In this part I wanted to find out at which biaxial strain in the (001) plane the in-plane stress of Cr2FeSe2S2 (C2/m) reaches 0.9 GPa, within 0.2 GPa. To answer this I ran calculations with PBE in GPAW 26.7.0. I could only run the calculations at -1.6, -0.8, +0.8 and +1.6 %.

At -0.8 %, where I began, the value came out as -1.0 GPa. Because more stretching needs more tensile stress, and my value was too low, I tried +0.8 % next and obtained 1.0 GPa. The result is within the tolerance, which ended the search after two runs. Between the runs, the value should pass exactly 0.9 GPa at about +0.720 %, according to an interpolation.